Calculations with r2SCAN in VASP are used to track down the share of Hf replaced by Zr at which the bulk modulus of HfN (rock salt) comes to 271.42 GPa, allowing a margin of 1.00 GPa. Because runs can only be performed at 0, 25, 50, 75 and 100 %, the question comes down to choosing among these settings.

At 100 %, the opening run comes out at 264.41 GPa.

Since the opening run was already at an extreme setting and fell short, the search could only move in one direction from there. It turned next to 75 %, which yields 271.13 GPa. With that, the target of 271.42 GPa is met within the tolerance, and two runs turned out to be enough.